## Screening of crystals with the cubic perovskite structure that contain bromine for a chosen lattice parameter a

I searched 11 crystals with the cubic perovskite structure that contain bromine for a lattice parameter a of 5.347 Å within 0.050 Å. The lattice parameter a of each candidate was computed individually with PBE in VASP 6.6.1. For all candidates the mean atomic mass is known beforehand, as shown here.

```
candidate  mean atomic mass (u)
SrTlBr3                     106
PtHBr3                       87
CsCrBr3                      85
CoCuBr3                      72
CsSnBr3                      98
HfBiBr3                     125
MoBrF3                       47
SnBrCl3                      61
LiGeBr3                      64
RuBrF3                       48
TlHgBr3                     129
```

For crystals with the cubic perovskite structure that contain bromine, earlier results indicate that the lattice parameter a is mostly larger where the mean atomic mass is higher. I chose the candidates accordingly.

I began with MoBrF3, which gave 4.582 Å. This is too low, so I turned to a crystal with a higher mean atomic mass: CsCrBr3, whose mean atomic mass is 85 u. It gave 5.365 Å. With this result inside the tolerance, this crystal is the one sought, found after two runs.